Search over strain along [001] under uniaxial stress for a wanted volume per atom of Sn (diamond)

The volume per atom of Sn (diamond) is to reach 34.49 Å³ within 0.02 Å³. The strain along [001] under uniaxial stress needed is found by calculations with TM in VASP. The available settings are limited to -0.8, 0, +0.8 and +1.6 %.

At +0.8 % the value is 34.44 Å³. The result is too low, and stretching a crystal usually gives it more volume. The search therefore continues with +1.6 %, giving 34.53 Å³. Neither +0.8 % nor +1.6 %, the two settings whose results enclose 34.49 Å³, is within tolerance. +1.6 % is closer, giving 34.53 Å³. A straight line between them places the target at approximately +1.24 %.